Exercise: the biaxial strain in the (001) plane that gives GaAs (zinc blende) a chosen longitudinal speed of sound

Find the biaxial strain in the (001) plane at which GaAs (zinc blende) has a longitudinal speed of sound of 4.96 km/s, within 0.01 km/s. The runs use PBEsol in Quantum ESPRESSO. We may compute the crystal at -3, -2, -1 and 0 % and at no other setting.

Start at -3 %: the result is 5.04 km/s.

Result of the first run: too high, at the end of the range. Hence the search continues on the one remaining side, with -1 %, which gives 4.96 km/s. This matches 4.96 km/s within the tolerance, which ends the search.